**Screening crystals of three elements for a target Young's modulus**

I am looking for a crystal among 17 crystals of three elements whose Young's modulus is 205.97 GPa, give or take 10.00 GPa. Each candidate is calculated separately with MACE-MPA-0+D3(BJ) in MACE 0.3.16.

For each candidate, the mean nearest-neighbour distance is known from earlier calculations:

| candidate | structure | mean nearest-neighbour distance (Å) |
|---|---|---|
| BiAsTe2 | P3m1 | 2.9537 |
| ZrZnO3 | C2/m | 2.0062 |
| In4PN3 | P-43m | 2.2262 |
| Zn3SeS2 | C222 | 2.4007 |
| GaBi3O6 | R3 | 2.1290 |
| Al5AgSe8 | F-43m | 2.4741 |
| La2GeCl2 | R-3m | 2.9639 |
| CaMg7Si4 | P-43m | 2.7256 |
| PaYO4 | I4_1/amd | 2.3062 |
| Na4BrCl3 | I4/mmm | 2.8001 |
| Y4As2S3 | P-6m2 | 2.7329 |
| Si4SnC5 | P3m1 | 1.9047 |
| AlGa5As6 | Cm | 2.4535 |
| YSbO4 | P2/c | 2.0236 |
| Cd2P2O7 | C2/m | 1.6675 |
| AlIn7N8 | Cm | 2.0778 |
| Sc3In2N5 | R-3m | 2.2585 |

Earlier results for crystals of three elements show that those with a larger mean nearest-neighbour distance mostly have a lower Young's modulus. This relation guides the choice among the candidates. I began with Sc3In2N5. Its Young's modulus comes out as 293.86 GPa. Since the result is above the target, I picked a crystal with a larger mean nearest-neighbour distance: CaMg7Si4, at 2.7256 Å. It gives 83.27 GPa. The straight line through the last two results meets the target near a mean nearest-neighbour distance of 2.4534 Å, so I ran AlGa5As6, whose mean nearest-neighbour distance of 2.4535 Å is the closest left. It gives 94.92 GPa. Below the target, so next comes PaYO4, whose mean nearest-neighbour distance is smaller at 2.3062 Å. It gives 202.11 GPa. This is the crystal I was looking for, so the search ends here.